### The maximum zone-centre phonon frequency without LO shift of crystals of space group I4/mmm and the search for a target value

In this section I try to find which of 14 crystals of space group I4/mmm has a maximum zone-centre phonon frequency without LO shift of 156.0 cm⁻¹ to within 20.0 cm⁻¹, calculating the maximum zone-centre phonon frequency without LO shift of one candidate after another with PET-OMAD-S in UPET 0.3.1.

Earlier calculations provide the mean nearest-neighbour distance of all the candidates, and these values are collected in the following table.

| candidate | mean nearest-neighbour distance (Å) |
|---|---|
| VMo4Si10 | 2.563 |
| TaAl3 | 2.708 |
| Ba2PbO4 | 2.266 |
| V2Al | 2.547 |
| Nb2W3 | 2.755 |
| Nb3Pt4 | 2.714 |
| LuRu2Si2 | 2.504 |
| Al6Cu2Ru | 2.489 |
| CaNi2Ge2 | 2.492 |
| Ta3W2C5 | 2.183 |
| SrRu2As2 | 2.596 |
| Hf2Cu | 2.809 |
| YNi2B2C | 1.846 |
| NbMo2 | 2.727 |

The choice of candidates was guided by earlier results for crystals of space group I4/mmm, which show that those with a larger mean nearest-neighbour distance mostly have a lower maximum zone-centre phonon frequency without LO shift. The search begins with YNi2B2C, for which the calculation gives 1261.9 cm⁻¹. Because the last result is too high, Hf2Cu was taken next, as its mean nearest-neighbour distance of 2.809 Å is larger, and the calculation gives 155.2 cm⁻¹. This meets the target of 156.0 cm⁻¹ within the tolerance, so the search ends with this crystal after two runs.